# Search of films that contain germanium for a wanted work function

Which of these 10 films that contain germanium has a work function of 3.791 eV, give or take 0.040 eV? One candidate at a time, PBEsol calculations in VASP answer that.

The table below lists the mean nearest-neighbour distance of each candidate, as known from earlier calculations.

```
candidate        crystal structure                     film  mean nearest-neighbour distance (Å)
PtIrSiGe(010)               P2_1/m                    5.4 Å                                2.379
Ti5Si2Ge8(010)                   –  11 Å, Si at the surface                                2.586
CoGe(110)                CsCl type                    6.1 Å                                2.429
Si5Ge3C2(100)                I-4m2                    7.2 Å                                2.131
Lu2Al2SiGe(100)               Imm2                    4.0 Å                                2.609
Pt2SiGe(100)                Pmn2_1                    5.5 Å                                2.406
TiNbGe2(010)                  Cmmm                    9.4 Å                                2.605
NiRuGe2(010)                Pmn2_1                    5.6 Å                                2.399
Pd2SiGe(100)                  P2_1                    9.8 Å                                2.465
Ge2Sn(100)                       –   9 Å, Ge at the surface                                2.877
```

To pick the next candidate, it helps that earlier results for films that contain germanium show the work function mostly falling as the mean nearest-neighbour distance rises: a larger mean nearest-neighbour distance tends to mean a smaller work function.

For Si5Ge3C2(100), the first candidate, the calculation gives 4.751 eV. That is too high, so a crystal with a larger mean nearest-neighbour distance comes next: Lu2Al2SiGe(100), whose mean nearest-neighbour distance is 2.609 Å. It gives 3.813 eV. It falls within the tolerance, so the crystal has been found.